The goal is a crystal with a band gap of 1.815 eV, within 0.080 eV, from among 9 crystals that contain selenium. Each candidate is computed separately using rVV10 in Quantum ESPRESSO. The crystal structures were relaxed beforehand with r2SCAN. The table gives the known mean atomic mass for every candidate.

| candidate | mean atomic mass (u) |
|---|---|
| Na3Y3Se2S4 (P-1) | 51.82 |
| Mg2SeS (Fmmm) | 39.91 |
| Hg4SeS3 (Pm) | 122.19 |
| Mg2SeS (Pmmn) | 39.91 |
| Na3Y3Se5S (Cm) | 63.55 |
| Cd2SeS (Pmn2_1) | 83.96 |
| Nb2Mo2Se3S3 (Pm) | 71.08 |
| Hg4TeSeS2 (Amm2) | 134.13 |
| Zn4SeS3 (Pm) | 54.58 |

For crystals that contain selenium, earlier results indicate that the band gap is mostly smaller where the mean atomic mass is higher. This serves as a guide.

1. Hg4TeSeS2 is calculated first and gives a band gap of 0.000 eV.
2. The value lies below the target. Next comes Nb2Mo2Se3S3, which has a lower mean atomic mass, namely 71.08 u, and gives 0.000 eV.
3. This is too low, so a crystal with a lower mean atomic mass is next: Mg2SeS (Pmmn), with 39.91 u. It gives 1.883 eV.

This crystal is the one sought, and the search ends.